At what biaxial strain in the (0001) plane does the mean nearest-neighbour distance of MgZn2SeS2 (P3m1) reach 2.3483 Å, to within 0.0006 Å? In this example we answer that question with PBEsol calculations in VASP 6.6.1. Runs are possible at -1, -0.5, 0, +0.5 and +1 %, and at no other settings in between or beyond these.

A first run at +1 % returns 2.3603 Å. At the moment the value is too high. It helps to recall that stretching a crystal usually moves its atoms apart. Following this, we choose +0.5 %, and the result is 2.3575 Å. The last two runs define a straight line, which crosses the target near −1.14 %. The closest setting on offer is −1 %. It gives 2.3485 Å. This is near enough to 2.3483 Å, so we stop after three runs.